### Screening crystals of 5 elements for a wanted band gap

We have 14 crystals of 5 elements and want the one whose band gap is 0.623 eV, within 0.090 eV. Each candidate gets its own PBEsol calculation in GPAW, one after another. Before any of this, the structures had been relaxed with a different method, r2SCAN.

Here is the mean atomic mass for each candidate, known before we start:

| candidate | structure | mean atomic mass (u) |
|---|---|---|
| Zn3CdTeSe2S | Cm | 78.27 |
| WMoSbAsP2 | Cm | 89.74 |
| TaWMo2As2P2 | Pm | 96.06 |
| Cd2Ge2Te2SeS | Pmm2 | 92.04 |
| Cd2Hg2Te2SeS | Pmm2 | 124.03 |
| Al2Ga2SbAs2P | Ama2 | 62.00 |
| MgZnAlCuTe4 | I-4 | 86.33 |
| Li2YSbTe2Se2 | P2/m | 79.71 |
| Mg3Zn2BeCd2S8 | Cmm2 | 43.37 |
| ZrHfTi2Si2Ge2 | Pm | 70.86 |
| AlGaIn4Sb2P4 | Cm | 76.95 |
| KNaH2SeS | Pm | 29.19 |
| ZnCuAgSnTe4 | Ama2 | 108.24 |
| ZnCu2SiSeS3 | Cm | 49.46 |

Among earlier results for crystals of 5 elements, those with a higher mean atomic mass mostly have a smaller band gap, so that is what guides the choice here.

First up is TaWMo2As2P2, which gives 0.000 eV. Since that is too low, Zn3CdTeSe2S, with a lower mean atomic mass of 78.27 u, is next. Result: 0.778 eV. Following a straight line through the last two results lands at a mean atomic mass near 81.81 u. Li2YSbTe2Se2, at 79.71 u, is the nearest remaining match, and it gives 0.668 eV. So the search stops here, since this crystal is the one we were after, found after three runs.